Out of 11 crystals that contain cadmium, one with a longitudinal speed of sound of 5.6 km/s is sought, within 0.1 km/s. Each candidate is calculated in turn with PBEsol+D3(BJ) in SIESTA. The table below gives the volume per atom of every candidate, taken from earlier calculations.

```
candidate                  volume per atom (Å³)
MgCdTe2 (P-4m2)                           33.14
MgCd3Se2S2 (R3m)                          25.43
Cd2HgTe3 (P3m1)                           32.67
CdSnO3 (R32)                              12.90
MgCd3S4 (P-43m)                           23.87
Cd3HgSe2S2 (Pmm2)                         26.05
Cd2HgSe3 (P3m1)                           27.27
NaCdF3 (cubic perovskite)                 16.35
Mg4CdSe3S2 (I-4m2)                        24.89
Cd4HgSe5 (I-4m2)                          28.09
Mg3CdS4 (P-43m)                           22.92
```

Earlier results for crystals that contain cadmium show that those with a larger volume per atom mostly have a lower longitudinal speed of sound. This guides the choice of the next candidate.

1. First comes MgCdTe2, with a longitudinal speed of sound of 3.3 km/s.
2. Too low. The search moves to a smaller volume per atom and takes NaCdF3 (16.35 Å³). Its result is 4.8 km/s.
3. Since the value is too low, CdSnO3 is chosen next for its smaller volume per atom, 12.90 Å³. It gives 5.6 km/s.

That matches the target of 5.6 km/s, so this is the crystal sought. The search stops here.